A search among crystals of space group P-6m2 that contain sulfur for a given degree of spin polarisation near the Fermi level

We ask which of 8 crystals of space group P-6m2 that contain sulfur has a degree of spin polarisation near the Fermi level of 45 %, within 1 %, and calculate the degree of spin polarisation near the Fermi level one candidate at a time with PBE in VASP. Previous calculations supply the volume per atom for each candidate, listed here.

\begin{tabular}{lr}
\hline
candidate & volume per atom (Å³) \\
\hline
K2VCS & 23.103 \\
MnMoCS & 11.917 \\
VTl2CS & 20.519 \\
BaSrV2S6 & 21.800 \\
Fe2TeS & 16.702 \\
Fe3GeS4O & 17.037 \\
V3GeS4O & 17.245 \\
VIn2CS & 19.518 \\
\hline
\end{tabular}

Earlier work on crystals of space group P-6m2 that contain sulfur shows the degree of spin polarisation near the Fermi level mostly rising together with the volume per atom, so candidates with a larger volume per atom are expected to have a higher degree of spin polarisation near the Fermi level.

The search starts with V3GeS4O and yields 75 %. The result exceeds the target. We therefore pick MnMoCS, whose volume per atom is smaller at 11.917 Å³, and obtain 10 %. Since the value lies below the target, we choose a larger volume per atom and calculate Fe3GeS4O (17.037 Å³), which gives 47 %. A linear estimate from the last two results suggests a volume per atom of about 16.760 Å³. Among those left, Fe2TeS is nearest, at 16.702 Å³. Its result is 45 %. It is the crystal the search is after, so no further candidate is checked.